The target is a volume per atom of 12.929 Å³ for Nb3Al2Mo3C4 (P-3m1), with a tolerance of 0.005 Å³. The setting varied is the strain along [11-20] under uniaxial stress. Each run uses PBE in Quantum ESPRESSO. Only the settings -1.5, -1, -0.5 and 0 % were available for the runs.

The starting point is 0 %. It gives 12.957 Å³. The result so far is too high. It is known that stretching a crystal usually gives it more volume. The next run therefore uses -0.5 %. It gives 12.927 Å³. The tolerance is met, and the search stops after two runs.